## Which of the crystals that contain nitrogen meets the band gap target

Among 11 crystals that contain nitrogen, one with a band gap of 0.69 eV, within 0.10 eV, is sought. Each candidate gets its own WC calculation in SIESTA.

Each candidate and its mean nearest-neighbour distance, computed earlier:

```
candidate	structure	mean nearest-neighbour distance (Å)
Si3N4	P6_3/m	1.7409
ScAlGaInN4	P2/m	2.1460
Y3AlN4	R-3m	2.3264
GaAl3N4	P3m1	1.9085
Zr2HfN3	P-3m1	2.2589
Ti3Si3N8	Pm	1.7882
InAlN2	R-3m	2.1533
GaN	R-3m	1.7589
Zr2HfNb2N5	R3m	2.2303
NbMoCN	R3m	2.1383
YN	P4/nmm	2.2850
```

Earlier results for crystals that contain nitrogen show that those with a larger mean nearest-neighbour distance mostly have a smaller band gap. This guides the choice.

Starting with Zr2HfN3: 0.00 eV.

That is below the target, so the next candidate should have a smaller mean nearest-neighbour distance: ScAlGaInN4, whose mean nearest-neighbour distance is 2.1460 Å. It gives 0.72 eV.

The search ends here, with this crystal as the answer.